# Searching crystals that contain tellurium for a target longitudinal speed of sound

Goal: among 8 crystals that contain tellurium, one with a longitudinal speed of sound of 3.1 km/s, within 0.1 km/s. The longitudinal speed of sound is calculated per candidate with PBE+D3(BJ) in GPAW 26.7.0. The table below lists the volume per atom of each candidate from earlier calculations.

| candidate | structure | volume per atom (Å³) |
|---|---|---|
| InTe | NiAs type | 29.603 |
| PtTe2 | CdI2 type | 23.912 |
| HgTe | zinc blende | 35.027 |
| Sb2Te3 | R-3m | 31.209 |
| MgTe | zinc blende | 32.847 |
| Li5GaTeN2 | P4/mmm | 15.127 |
| ZnTe | zinc blende | 28.000 |
| CdTe | wurtzite | 34.265 |

The search is guided by earlier results for crystals that contain tellurium: where the volume per atom is larger, the longitudinal speed of sound is mostly lower.

The first candidate is Sb2Te3. Its longitudinal speed of sound comes out as 3.4 km/s.

This is too high, so the next candidate has a larger volume per atom: CdTe, with 34.265 Å³. It gives 3.1 km/s.

This crystal meets the target of 3.1 km/s, and the search stops here.